# The biaxial strain in the (100) plane at which Ca2SiO4 (I4/mmm) reaches a given minimum direct gap

To find the biaxial strain in the (100) plane at which Ca2SiO4 (I4/mmm) has a minimum direct gap of 6.971 eV (within 0.005 eV), calculations were run with HSE06 using the unnamed plane-wave code. The data set contains runs for -1, 0, +1 and +2 %, and for no other settings.

Starting at 0 %, the calculation gives 6.952 eV.

This is too low. With one run it is not yet clear which way to go, so a second run is made at -1 %. It gives 6.974 eV.

That lies close enough to the target of 6.971 eV, so no further runs are needed.

Interpolated between the runs, the point where the value is exactly 6.971 eV lies at about -0.86 %.